### Search among crystals that contain lanthanum for a set band gap

The task is to find a band gap of 4.93 eV, within 0.20 eV, among 12 crystals that contain lanthanum. Candidates are calculated one at a time using HSEsol in VASP. Structures used here come from earlier relaxations with r2SCAN. The table below lists the mean atomic mass of each candidate, which is already known:

```
candidate           mean atomic mass (u)
LaTaO4 (Cmmm)                         64
NaLaSn2O6 (P4/mmm)                    50
LaZnSbO (P4/nmm)                      86
La4Hf3TiO14 (R-3m)                    62
LaNbPb2O6 (Pmm2)                      74
La4HfTi3O14 (R-3m)                    50
La2HfTiO7 (Imma)                      56
LaNbSe4 (C2/c)                        91
LaNbO4 (C2/c)                         49
LaYTaNbO8 (P2)                        52
La2AsN (R-3m)                         92
LaSc3S6 (Imm2)                        47
```

For crystals that contain lanthanum, earlier results link a higher mean atomic mass to a smaller band gap in most cases. Candidates are picked with this in mind. Starting with LaNbSe4, we obtain 0.48 eV. The result falls short of the target. We move to a lower mean atomic mass and take LaYTaNbO8 (52 u), which yields 5.00 eV. The result is close enough to 4.93 eV, and this crystal completes the search.